Among 9 crystals that contain aluminium, a crystal with a minimum direct gap of 2.1 eV, within 0.1 eV, is sought. Candidates are calculated one after the other with PBEsol+D3(BJ) in SIESTA.

The volume per atom of each candidate, as known from earlier calculations, is listed in the following table.

| candidate | structure | volume per atom (Å³) |
|---|---|---|
| HgAl2Se4 | I-4 | 24.1 |
| AlInSbP | P-4m2 | 26.6 |
| Al3Ga2P5 | I-4m2 | 20.2 |
| AlGa3P4 | I-42m | 20.0 |
| AlIn2As3 | P3m1 | 26.1 |
| Al2AsP | R3m | 21.4 |
| Al2HgS4 | I-4 | 21.0 |
| AlIn4Sb5 | Imm2 | 32.8 |
| AlN | wurtzite | 10.3 |

In choosing candidates, use is made of earlier results for crystals that contain aluminium, in which a smaller minimum direct gap was mostly found where the volume per atom was larger.

A first calculation was made for Al2HgS4, giving 2.5 eV.

Since the result was too high, HgAl2Se4 was chosen next for its larger volume per atom of 24.1 Å³. A value of 1.7 eV was obtained.

From a straight line through the last two points, the target is expected at a volume per atom of about 22.6 Å³. The run was made for Al2AsP, whose volume per atom of 21.4 Å³ is closest, giving 2.1 eV.

The target of 2.1 eV is met by this crystal, so the search is ended here.